Aim: find the share of W replaced by Nb at which the volume per atom of GaW3 (Pm-3n) reaches 16.561 Å³, within 0.090 Å³. Calculations with SevenNet-l3i5 in SevenNet 0.13.0 answer this. Only the settings 0, 16.7, 50, 83.3 and 100 % can be computed.

Start at 0 %. The run gives 15.859 Å³. The first run used a setting at one end of the range. Its value was too low. Only settings on one side remain. The next run uses 16.7 %. It gives 16.084 Å³. A linear estimate from the last two runs gives about 52 %. The run is made at 50 %, the nearest setting. Result: 16.584 Å³. The target 16.561 Å³ is met within the tolerance. The search ends here.